## Searching bismuth-doped crystals for a target change in volume per atom

Among 13 bismuth-doped crystals, one with a change in volume per atom of 2.81 % is sought, within 0.20 %. The candidates are calculated one by one with r2SCAN in the unnamed code.

For reference, the table gives the distance to the site's neighbours of all candidates. The numbers are from earlier calculations.

```
candidate,crystal structure,defect,mean distance to neighbours (Å)
MgCd2Hg2Te5,I-4m2,"Bi-doped, cell of 30 atoms",2.8289
CdSnAs2,P-4m2,"Bi-doped, cell of 32 atoms",2.8794
Si2GeO6,C2,"Bi-doped, cell of 36 atoms",2.1009
Cu2HgSiTe4,I-42m,"Bi-doped, cell of 32 atoms",2.6875
SiGeO4,C2,"Bi-doped, cell of 36 atoms",2.1029
Zr3TiO8,P-43m,"Bi-doped, cell of 48 atoms",2.0979
SnPb4Te2Se3,Cm,"Bi-doped, cell of 30 atoms",3.2123
Hg2SeS,P3m1,"Bi-doped, cell of 32 atoms",2.8008
AgCSN,C2/c,"Bi-doped, cell of 32 atoms",2.2411
ThRh2Si2,I4/mmm,"Bi-doped, cell of 25 atoms",2.6990
Cu2GeSe3,Imm2,"Bi-doped, cell of 30 atoms",2.6200
Cu3Sn,P6_3/mmc,"Bi-doped, cell of 24 atoms",2.8407
NbTe2,C2/m,"Bi-doped, cell of 27 atoms",2.9363
```

Candidates are chosen with one trend in mind. In earlier results for bismuth-doped crystals, those with a larger distance to the site's neighbours mostly show a smaller change in volume per atom.

First, Bi-doped ThRh2Si2 is calculated. It gives 3.64 %. The result is above the target. The next candidate should have a larger distance to the site's neighbours. That is Bi-doped Cu3Sn, at 2.8407 Å, which gives 2.23 %. A straight line through the last two results puts the target at a distance to the site's neighbours of about 2.7824 Å. Of the crystals left, Bi-doped Hg2SeS comes nearest, with 2.8008 Å. It gives 2.41 %. Result: none found. The distance to the site's neighbours sought lies between 2.6990 Å and 2.8008 Å, judging by the search rule and the data gathered. Every candidate inside that window has already been tried. The best result belongs to Bi-doped Hg2SeS, at 2.41 %.